# Step by step: choosing the biaxial strain in the (001) plane for a wanted volume per atom in Cu6SbAsSe8 (Amm2)

Suppose we need the volume per atom of Cu6SbAsSe8 (Amm2) to be 21.82 Å³, to within 0.01 Å³. At which biaxial strain in the (001) plane does that happen? Calculations with PBEsol in VASP 6.6.1 can tell us. You cannot pick any value you like here. Runs are possible at -0.75, 0, +0.75 and +1.5 %, and at no other settings.

The first calculation, at 0 %, gives 21.63 Å³. So far the value is too low. Since stretching a crystal usually gives it more volume, the next setting should lie on the side this points to, so we try +0.75 %. It gives 21.73 Å³.

Using a straight line through the two latest results, the estimate is about +1.42 %. The closest setting we can use is +1.5 %, and it yields 21.82 Å³. Here the result matches the target of 21.82 Å³ within the tolerance, and the search ends.